PBE calculations in GPAW are used to find the strain along [100] under uniaxial stress at which the minimum direct gap of Al2SeS (Pmn2_1) equals 1.770 eV to within 0.005 eV. Runs are available at -1.6, -0.8, 0, +0.8 and +1.6 % and at no other settings.

The search opens with a run at 0 %, which gives 1.796 eV.

Since the result is above the target and one run gives no direction, we add a run at +0.8 %, which yields 1.768 eV. That is within the tolerance, and the search stops here, after two runs in total.